The pressure at which NbGa3 (I4/mmm) reaches the wanted minimum optical phonon frequency

The question was which pressure brings the minimum optical phonon frequency of NbGa3 (I4/mmm) to 90.3 cm⁻¹, give or take 3.0 cm⁻¹. I answered it with MACE-MPA-0 runs in MACE 0.3.16. The calculations can only be done at 0, 5, 10 and 15 GPa, so those are the values to pick from.

I started at 0 GPa. That gave 85.8 cm⁻¹. Since the first setting sits at the edge of the range and fell short, only one direction is open. I ran 5 GPa next. The result is 98.4 cm⁻¹. I could not reach 90.3 cm⁻¹. The neighbouring settings 0 GPa and 5 GPa bracket it, but both results are outside the tolerance. 0 GPa is closest, with 85.8 cm⁻¹. A straight line between them crosses the target near 1.8 GPa.